The aim is to find, among 9 films with (11-20) faces, a crystal whose surface energy comes to 0.324 J/m² within 0.020 J/m². The surface energy of one candidate at a time is calculated with PET-MAD-S 1.6 in UPET.

For each candidate, the mean nearest-neighbour distance is already available from earlier calculations and is collected in the table that follows.

| candidate | crystal structure | film | mean nearest-neighbour distance (Å) |
|---|---|---|---|
| InCuTe2(11-20) | P3m1 | 6.6 Å | 2.61 |
| Ga2AsP(11-20) | R3m | 8.0 Å | 2.36 |
| Al2AsP(11-20) | P3m1 | 11.9 Å | 2.37 |
| AlCu(11-20) | WC type | 7.0 Å | 2.48 |
| CdSnBiP(11-20) | R3m | 6.7 Å | 2.60 |
| GaBSbAs(11-20) | R3m | 5.8 Å | 2.18 |
| AlInAsP(11-20) | R3m | 8.1 Å | 2.43 |
| SrCdF4(11-20) | R-3m | 7.9 Å | 2.30 |
| Mg2AsCl(11-20) | R3m | 4.4 Å | 2.44 |

Among films with (11-20) faces, earlier results indicate that a larger mean nearest-neighbour distance mostly goes with a lower surface energy, so the search was steered by the mean nearest-neighbour distance of each candidate.

1. For Ga2AsP(11-20), the first crystal tried, the result is 0.744 J/m².
2. Since the value lies above the target, the search moves to a larger mean nearest-neighbour distance and takes CdSnBiP(11-20) (2.60 Å), which yields 0.509 J/m².
3. Being above the target, this calls for a larger mean nearest-neighbour distance. The next candidate is therefore InCuTe2(11-20), whose mean nearest-neighbour distance of 2.61 Å leads to 0.311 J/m².

This crystal is therefore the one the search was looking for, found after three runs.